Our question concerns Mg6ZnO7 (R-3m): what strain along [11-20] under uniaxial stress brings its band gap to 5.275 eV, give or take 0.007 eV? To find out, we run HSE06+D4 calculations in the unnamed code. Before these calculations, all structures were relaxed with a different method, r2SCAN. Keep in mind that runs are available only at -1, 0, +1 and +2 %, so the answer has to be one of these values.

The first calculation, at 0 %, yields 5.405 eV. That is above the target, but one point is not enough to know in which direction to move. A second run at +2 % gives 5.274 eV. This result is within the tolerance, which completes the search.